Target: a mean nearest-neighbour distance of 2.5526 Å for In6AsP5 (Cm), within 0.0008 Å, reached by adjusting the strain along [001] under uniaxial stress. Method: PBEsol, in GPAW. Within this protocol, a run can be made at each of -2, -1, 0, +1 and +2 %, and at no setting outside this list.

The first run, at 0 %, gives 2.5465 Å.

The value so far is too low. Since stretching a crystal usually moves its atoms apart, the next run moves to +2 %, which gives 2.5522 Å. The deviation from the target is now within the tolerance. The search therefore ends after two runs.